The question is which of 13 crystals that contain nitrogen reaches a minimum direct gap of 1.450 eV within 0.100 eV. Calculations with PBEsol in SIESTA 5.4.2 address one candidate at a time. For each candidate the mean atomic mass is known in advance:

```
candidate   structure  mean atomic mass (u)
YAl7N8           P3m1                  24.4
YScInN3          I4mm                  48.5
Mg3Si2GeN6       P31m                  23.8
Sc3Ga2N5       I4/mmm                  34.4
YAl3B2N6           Cm                  23.0
Al3InN4        I4/mmm                  31.5
Sc2AlIn3N6         P1                  45.4
B5Sb2AsN2          C2                  40.1
NaCSN             R3m                  20.3
BC2N             Pmm2                  12.2
Y2ScInN4         P2/m                  49.2
YSc2Ga2N5         R3m                  38.8
Y2AlGaN4           Cm                  41.3
```

The choice relies on earlier results for crystals that contain nitrogen: where the mean atomic mass is higher, the minimum direct gap is mostly smaller.

The search begins with BC2N, which gives 1.823 eV. Too high. Next is NaCSN, with the higher mean atomic mass of 20.3 u, giving 4.146 eV. NaCSN moves the value away from the target. The rule of thumb fails here, and mean atomic mass is not the only factor. The search continues. A candidate with a higher mean atomic mass should bring the value down. The next one is YScInN3, whose mean atomic mass is 48.5 u, and it gives 0.554 eV. The last two results, joined by a straight line, place the target near a mean atomic mass of 41.5 u. Y2AlGaN4, with 41.3 u, is closest of those left. Result: 1.403 eV. This crystal is the one sought. Search complete.